**Control of the minimum direct gap of TiWO5 (Pm) by the pressure**

The aim is to find the pressure that brings the minimum direct gap of TiWO5 (Pm) to 1.465 eV within 0.004 eV. We calculate this with PBEsol in Quantum ESPRESSO. We compute this quantity only at 0, 2.5, 5 and 7.5 GPa.

The first run, at 0 GPa, gives 1.551 eV.

The search starts at one end of the range, where the value turns out too high. The remaining settings all lie on one side, and the run with 2.5 GPa returns 1.501 eV.

A straight line through the last two runs reaches the target at about 4.3 GPa. The nearest available setting, 5 GPa, gives 1.478 eV.

The straight line through the two most recent points crosses the target at roughly 6.4 GPa. Running at 7.5 GPa, as close as the settings allow, gives 1.467 eV.

With this value inside the tolerance around the target of 1.465 eV, the search concludes.